This section determines the pressure at which Li3SeS2 (P4/mmm) attains a density of 3.385 g/cm³, with a tolerance of 0.040 g/cm³. All runs use PBEsol in CP2K 2026.2. The settings open to calculation are 0, 5, 10, 15 and 20 GPa.

The first run, at 15 GPa, gives 3.556 g/cm³. At this stage the value is too high. Because pressure raises the density, the search moves to 10 GPa. The result is 3.381 g/cm³. With this result the target is met within the tolerance. In total the search took two runs. An interpolation between the runs places the exact value of 3.385 g/cm³ near 10.11 GPa.